At which pressure does the volume per atom of InBSbP (R3m) come to 20.5 Å³, within 0.1 Å³? Calculations with r2SCAN in VASP answer this. Runs are possible at 0, 1.5, 3 and 6 GPa only.

A first run at 0 GPa returns 21.9 Å³. So far the result is too high, and pressure lowers the volume per atom. The next run therefore uses 1.5 GPa and yields 21.5 Å³. The last two runs, joined by a straight line, point to about 5.3 GPa. The search takes 6 GPa, the nearest available, and obtains 20.5 Å³. With this result inside the tolerance, the search concludes after three runs.

The table that follows collects the runs described above in chronological order.

| pressure (GPa) | volume per atom (Å³) |
|---|---|
| 0 | 21.9 |
| 1.5 | 21.5 |
| 6 | 20.5 |